Finding the strain along [11-20] under uniaxial stress that gives WSeS (P-3m1) the wanted minimum direct gap

The aim was to find the strain along [11-20] under uniaxial stress at which WSeS (P-3m1) has a minimum direct gap of 2.163 eV, to within 0.010 eV, using GFN1-xTB calculations in tblite. The available runs are restricted to -1.5, -0.75, 0, +0.75 and +1.5 %, and intermediate settings were not computed.

The first run, at 0 %, gives 2.067 eV. Since the value is too low and one run cannot tell which way to go, we checked -0.75 % as well and found 2.117 eV. A linear estimate from the last two runs points to about -1.44 %. We used -1.5 %, as near to this as possible, and found 2.167 eV. With this the target of 2.163 eV is met within the tolerance, and the search is complete.

The table below lists all runs described above, in the order in which they were made.

| strain (%) | minimum direct gap (eV) |
|---|---|
| 0 | 2.067 |
| -0.75 | 2.117 |
| -1.5 | 2.167 |